**Al3Ga3Sb2As3P (Cm): setting the uniaxial stress by changing the strain along [100] under uniaxial stress**

At which strain along [100] under uniaxial stress does the uniaxial stress of Al3Ga3Sb2As3P (Cm) reach 1.321 GPa, within 0.300 GPa? Calculations with PET-MAD-S 1.6+D3(BJ) in UPET 0.3.1 answer this. Only the values -3, -1.5, +1.5 and +3 % can be sampled in the calculations.

We start at -3 %. The result is -3.070 GPa. The value so far is too low. We know that more stretching needs more tensile stress. The next run therefore used +1.5 %. It gave 1.462 GPa. The target is reached at +1.5 %, where the value is 1.462 GPa. This took two runs.